The question is which of 13 crystals that contain magnesium has a minimum direct gap of 3.32 eV, within 0.10 eV. The minimum direct gap is calculated with G0W0@HSE06 in VASP, for one candidate at a time. The crystal structures had been relaxed with r2SCAN before these calculations.

The table below lists the mean atomic mass of each candidate. These values are already known.

```
candidate    structure  mean atomic mass (u)
MgHfN2            P3m1                 57.70
MgSn2O3           P3m1                 51.62
MgZn2O3           P3m1                 33.84
MgZnO2             R3m                 30.42
MgTe         NiAs type                 75.95
MgZrN2            P3m1                 35.89
MgZnSe2            R3m                 61.91
MgZn3Te2Se2       P3m1                 79.20
MgTe          wurtzite                 75.95
MgSnPbSe3         P3m1                 97.85
MgMoN2        P6_3/mmc                 37.07
MgSnPbS3          P3m1                 74.40
MgTiO3             R3c                 24.03
```

For crystals that contain magnesium, a higher mean atomic mass mostly goes with a smaller minimum direct gap. The search uses this as a guide.

The first calculation is for MgSnPbSe3. Its minimum direct gap is 0.79 eV. Since this is too low, MgZnSe2 is chosen next. Its mean atomic mass, 61.91 u, is lower. It gives 3.37 eV. So this crystal meets the target of 3.32 eV. The search stops.